For Ni3Pd (Cmmm), I searched for the biaxial strain in the (100) plane that gives a volume per atom of 11.771 Å³, within 0.020 Å³. The runs used MEAM in LAMMPS 22 Jul 2025. At the moment the only settings I can compute are -3.6, -2.4, -1.2 and 0 %.

At 0 %, the first result is 12.150 Å³. The current value is too high. The relevant fact here is that stretching a crystal usually gives it more volume. Following it, the next setting is -2.4 %. That run gives 11.838 Å³.

The change went the right way but fell short. Going on to -3.6 % gives 11.716 Å³. Between the neighbouring settings -3.6 % and -2.4 %, the result passes through 11.771 Å³. Neither of them lands within the tolerance, though. -3.6 % comes closest, with 11.716 Å³. If the result changed linearly between them, the target would sit at roughly -3.1 %.

Below are all the runs I just described, in the order they were made.

| strain (%) | volume per atom (Å³) |
|---|---|
| 0 | 12.150 |
| -2.4 | 11.838 |
| -3.6 | 11.716 |